Target for this series: a volume per atom of 10.50 Å³ for AlN (wurtzite), within 0.02 Å³, by adjusting the biaxial strain in the (0001) plane. Calculations are done with PBE in VASP. No settings other than -1.5, -0.75, 0, +0.75 and +1.5 % could be computed in this series.

The first run, at 0 %, gave 10.63 Å³.

It is known that stretching a crystal usually gives it more volume. As the present value is too high, the search moved to -0.75 %, which gave 10.51 Å³.

With 10.51 Å³ at -0.75 %, the target of 10.50 Å³ is met. The search is complete after two runs.